Finding the biaxial strain in the (0001) plane that gives MoP (WC type) the wanted volume per atom

At which biaxial strain in the (0001) plane does the volume per atom of MoP (WC type) reach 13.784 Å³, within 0.020 Å³? I answer this question with LDA calculations in Quantum ESPRESSO 7.5. For this question, I am limited to -2.25, -1.5, -0.75 and 0 %.

I begin at 0 %, which gives 13.918 Å³.

My result is too high at this point. Since stretching a crystal usually gives it more volume, the next setting should be -0.75 %. It gives 13.778 Å³. This result lies within the tolerance of the target value, so no further run is needed.